The goal is a transverse speed of sound of 2.75 km/s, within 0.08 km/s. The candidates are 15 crystals that contain aluminium. We calculate them one after the other with PBEsol, using Quantum ESPRESSO. Earlier calculations give the mean nearest-neighbour distance of each candidate. The table lists them.

```
candidate     structure  mean nearest-neighbour distance (Å)
Al2SbP             P3m1                                2.449
La3AlC            Pm-3m                                2.780
AlInAs2           P-4m2                                2.510
Al4Sb3As           P3m1                                2.585
Al4AsP3            Amm2                                2.378
ScAl2N3           I-4m2                                1.942
GaAl3As4          P-4m2                                2.458
AlB2SbP2           P3m1                                2.119
ScAlGa2N4         P-4m2                                1.955
LiAlAg2         Heusler                                2.701
Al4Sb3As          P-43m                                2.564
CaAl2Se4            I-4                                2.470
Al2CoCu         Heusler                                2.498
TiAlAu     half-Heusler                                2.613
LaAl2       cubic Laves                                3.013
```

This rule holds for crystals that contain aluminium in earlier results: if the mean nearest-neighbour distance is larger, the transverse speed of sound is mostly lower. It guides the search. The search begins with GaAl3As4, which gives 3.14 km/s. Too high. We move to a larger mean nearest-neighbour distance and choose TiAlAu, whose mean nearest-neighbour distance is 2.613 Å. The result is 2.66 km/s. A linear estimate from the last two results gives a mean nearest-neighbour distance of about 2.584 Å. Among the crystals left, Al4Sb3As (P3m1) is nearest, at 2.585 Å. It gives 2.69 km/s. This matches the target of 2.75 km/s. The search ends here.